The target was a Fermi velocity of 4.16 ×10⁵ m/s, within 0.20 ×10⁵ m/s, and the candidates were 8 crystals with the fluorite structure. I calculated them one at a time with PBE in GPAW. The geometries came from an earlier relaxation with PBEsol.

I already had the mean atomic mass for all candidates:

| candidate | mean atomic mass (u) |
|---|---|
| CO2 | 14.67 |
| PtSn2 | 144.17 |
| TiSi2 | 34.68 |
| NiSi2 | 38.29 |
| RuGe2 | 82.11 |
| TaSi2 | 79.04 |
| CoSi2 | 38.37 |
| SbO2 | 51.25 |

I relied on a trend seen in earlier results for crystals with the fluorite structure: a higher mean atomic mass mostly came with a higher Fermi velocity. I started with CoSi2, which gave 7.53 ×10⁵ m/s. The result was above the target, so the next candidate needed a lower mean atomic mass. I chose CO2 (14.67 u), which gave 4.05 ×10⁵ m/s. That matched the target of 4.16 ×10⁵ m/s within the tolerance, which made this crystal the answer.